# Finding the biaxial strain in the (0001) plane that gives In4AsP3 (R3m) a chosen in-plane stress

The aim is to find the biaxial strain in the (0001) plane at which In4AsP3 (R3m) has an in-plane stress of −1.2 GPa, within 0.2 GPa. The runs were made with GFN1-xTB in tblite 0.8.0. Only the settings -2, -1, +1 and +2 % are available for runs.

A first run is made at +1 %. It gives 1.1 GPa. It is known that more stretching needs more tensile stress. As the value obtained so far is too high, the search moves to −1 %, and the result there is −1.1 GPa. The result lies within the tolerance, and the search stops here.